The task is to find, among 10 crystals that contain gold, a crystal whose formation energy is -0.3555 eV/atom, to within 0.0300 eV/atom. Each candidate is calculated in turn with PBE in GPAW.

The table below lists the volume per atom of each candidate, taken from earlier calculations.

```
candidate              volume per atom (Å³)
ScGaAu (P6_3mc)                       18.69
GaAuTeS (R3m)                         26.98
In8CuAu (C222)                        24.86
CoAuAs2S2 (P2_1)                      17.37
Cu5AuSn6 (C2/m)                       20.06
NaAu2 (P6_3/mmc)                      21.26
CoAuAs2 (P-3m1)                       17.17
RbAuSe (Cmcm)                         35.59
GaAuAsCl (I2_12_12_1)                 28.09
AgAu (R-3m)                           17.97
```

Earlier results for crystals that contain gold show that those with a larger volume per atom mostly have a lower formation energy, and this guides the choice of candidates.

1. The search starts with GaAuTeS, which gives -0.2349 eV/atom.
2. This is too high, so a crystal with a larger volume per atom comes next: GaAuAsCl, with 28.09 Å³. It gives -0.3263 eV/atom.

This crystal therefore meets the target, and the search stops after two runs.